The question is which biaxial strain in the (0001) plane brings the in-plane stress of Bi4Te3S3 (R3m) to 1.1 GPa, within 0.2 GPa. Calculations with PET-OMat-S+D3(BJ) in UPET answer it. The set of possible settings is limited to -3, -1.5, +1.5 and +3 %.

The first run, at -1.5 %, gives -1.0 GPa. So far the result is too low. Since more stretching needs more tensile stress, the next setting is +1.5 %. It gave 1.0 GPa. This meets the target of 1.1 GPa within the tolerance. The search stops after two runs.